The question is which biaxial strain in the (001) plane gives Hf2Ti5N7 (Immm) a density of 8.557 g/cm³, with a tolerance of 0.020 g/cm³. Runs with PET-OMAD-S in UPET settle it. Our calculations admit no settings other than -3.6, -2.4, -1.2 and 0 %.

The first run, at 0 %, gives 8.287 g/cm³. So far the value is too low. Given that stretching a crystal usually lowers its density, the search turns to -2.4 %, where the calculation yields 8.545 g/cm³. This meets the target 8.557 g/cm³ within the tolerance and ends the search after two runs.